### Selecting a crystal with a target effective electron mass from crystals of space group P6_3mc

To identify a crystal with an effective electron mass of 0.22 mₑ (tolerance 0.01 mₑ) among 8 crystals of space group P6_3mc, PBE calculations were run in CP2K for one candidate at a time. All crystal structures had been relaxed with r2SCAN before these calculations.

Values of the band gap from earlier calculations are given for all candidates in the table that follows.

```
candidate  band gap (eV)
HfGeO4              4.63
HfSiC2              1.15
CdS                 1.09
ZrSiC2              0.74
MgZn4O5             1.06
ZnS                 2.15
MgS                 3.30
ZnHgS2              0.39
```

Earlier results for crystals of space group P6_3mc had shown a tendency for those with a larger band gap to have a larger effective electron mass as well, and the search made use of this.

The first candidate was ZnHgS2, for which the effective electron mass came out as 0.06 mₑ. Since the value fell short of the target, the next candidate had a larger band gap. This was HfSiC2 (1.15 eV), which gave 0.32 mₑ. From the last two results, a straight line indicated a band gap of about 0.86 eV. Of the crystals not yet calculated, ZrSiC2 (0.74 eV) was closest and gave 0.22 mₑ. This matched the target of 0.22 mₑ within the tolerance, so this crystal was the one being looked for.